Calculations with PBE in VASP 6.6.1 are used to determine the share of Cu replaced by Pd at which the mean nearest-neighbour distance of CoNiCu2 (Pmm2) equals 2.512 Å, within a tolerance of 0.003 Å. Only the settings 0, 25, 50, 75 and 100 % can be used in the calculations.

At 100 %, the calculation yields 2.545 Å. An initial value above the target, obtained at the limit of the range, left settings on only one side to try. Next was 75 %: 2.538 Å. The last step went in the right direction but not far enough, so the next run is made further on, at 25 %. It gives 2.496 Å. A straight line through the last two runs reaches the target at about 44 %. The nearest available setting is 50 %, which gives 2.510 Å. With this value the target of 2.512 Å is met within the tolerance, and the search is finished.